Calculations with mBJ in VASP show at which strain along [001] under uniaxial stress the band gap of TiO2 (I4_1/amd) comes to 3.206 eV, within 0.008 eV. These calculations start from structures relaxed beforehand with LDA. The available settings are -2, -1, 0, +1 and +2 %. No others can be used.

At 0 %, the first run yields 3.191 eV.

This value is too low. With only one run, the direction is open. A second run at +1 % gives 3.230 eV.

Two neighbouring settings, 0 % and +1 %, bracket the target of 3.206 eV. Their results both fall outside the tolerance. No other settings lie between them. The best is 0 %, with 3.191 eV. Interpolating in a straight line gives about +0.4 %.